### Screening films with (110) faces that contain phosphorus for a given work function

The task is to find, among 13 films with (110) faces that contain phosphorus, a crystal with a work function of 4.3 eV, within 0.1 eV. We calculate the work function for one candidate after another, with PBEsol in Quantum ESPRESSO.

The following table gives the mean nearest-neighbour distance for each candidate, as obtained in earlier calculations.

| candidate | crystal structure | film | mean nearest-neighbour distance (Å) |
|---|---|---|---|
| GaInP2(110) | – | 8 Å, Ga at the surface | 2.50 |
| Ga5Sb2P3(110) | – | 10 Å, Sb at the surface | 2.37 |
| BP(110) | zinc blende | 4.8 Å | 1.92 |
| Ga5P3N2(110) | – | 10 Å, N at the surface | 2.13 |
| LaP(110) | rock salt | 12.7 Å | 2.88 |
| SrSnP(110) | P4/nmm | 9.2 Å | 2.63 |
| BaLi4P2(110) | I4_1/amd | 4.9 Å | 2.45 |
| SnP(110) | I4mm | 13.5 Å | 2.62 |
| WP2(110) | C2/m | 11.6 Å | 2.37 |
| YPbPS(110) | P4/mmm | 8.6 Å | 2.80 |
| Li2GaPTe(110) | P4/mmm | 5.0 Å | 2.53 |
| NbP(110) | I4_1md | 5.9 Å | 2.45 |
| InP(110) | – | 8 Å, In at the surface | 2.61 |

In earlier results for films with (110) faces that contain phosphorus, crystals whose mean nearest-neighbour distance is larger mostly have a work function that is smaller. This gives us a reasonable order in which to try the candidates.

We start the search with Li2GaPTe(110) and obtain 5.0 eV. This is too high, so we turn to a crystal with a larger mean nearest-neighbour distance: YPbPS(110), whose mean nearest-neighbour distance is 2.80 Å. It gives 3.3 eV. The last two results give a linear estimate. The target should lie at a mean nearest-neighbour distance of about 2.64 Å. Among those left, SrSnP(110) is closest at 2.63 Å. It yields 3.5 eV. The result is below the target. We therefore choose a candidate with a smaller mean nearest-neighbour distance, namely InP(110) at 2.61 Å, and obtain 4.8 eV. We are above the target, and a crystal with a larger mean nearest-neighbour distance comes next: SnP(110), at 2.62 Å. Its result is 4.3 eV. This crystal is the one we were looking for, so the search ends here.